Goal of this workflow: a lattice parameter a of 3.863 Å (within 0.006 Å) for ScAuSn2O6 (Pmm2), reached by adjusting the pressure. Each run is a PBEsol calculation in VASP. You can choose from 0, 2.5, 5, 7.5 and 10 GPa. Other settings cannot be run.

The first run, at 0 GPa, gives 3.984 Å. We know that pressure usually shortens the lattice parameters. With the current value too high, the workflow steps to 2.5 GPa and obtains 3.963 Å. Still short of the target after a step in the right direction. At 5 GPa, further along, the value is 3.942 Å.

The last step went the right way but not far enough, so we go further, to 7.5 GPa. It gives 3.887 Å. We keep going the same way, now to 10 GPa, since the last step did not reach the target. The result is 3.863 Å. The result falls within the tolerance, which completes the search.

For reference, here are all of the runs from this section in the order they were made.

\begin{tabular}{lr}
\hline
pressure (GPa) & a (Å) \\
\hline
0 & 3.984 \\
2.5 & 3.963 \\
5 & 3.942 \\
7.5 & 3.887 \\
10 & 3.863 \\
\hline
\end{tabular}